Finding the pressure that gives CaCuSnO4 (I4mm) the desired lattice parameter a

Calculations with PBEsol in SIESTA 5.4.2 were used to determine at which pressure the lattice parameter a of CaCuSnO4 (I4mm) comes to 3.774 Å, within 0.002 Å. Runs are available at 0, 1.5, 3 and 6 GPa and at no other settings, which means the setting in question can only be one of these.

The search begins at 0 GPa, where the result is 3.785 Å. It is known that pressure usually shortens the lattice parameters. With the current value too high, this pointed the search toward 1.5 GPa, and the run there gave 3.775 Å. The result is within the tolerance of the target, which concludes the search.